# Finding the strain along [100] under uniaxial stress that gives Sc2Al3GaN6 (Cm) a target mean nearest-neighbour distance

At what strain along [100] under uniaxial stress does the mean nearest-neighbour distance of Sc2Al3GaN6 (Cm) come to 2.0568 Å, within 0.0008 Å? To find out, we ran PBEsol calculations in VASP at several settings. Only the settings -1, -0.5, 0, +0.5 and +1 % are available for runs, so the search is limited to these.

The search begins at +1 %, where the value is 2.0665 Å.

Our current value is too high. Physics points the way here: stretching a crystal usually moves its atoms apart. Following that, we moved to +0.5 % and obtained 2.0647 Å.

The direction is right but the step was too small. Going further to 0 % gives 2.0614 Å.

The linear estimate from the last two runs is about -0.70 %. The closest setting we can use is -0.5 %, which yields 2.0569 Å.

This lies within the tolerance of the target, so the search ends here, after four runs.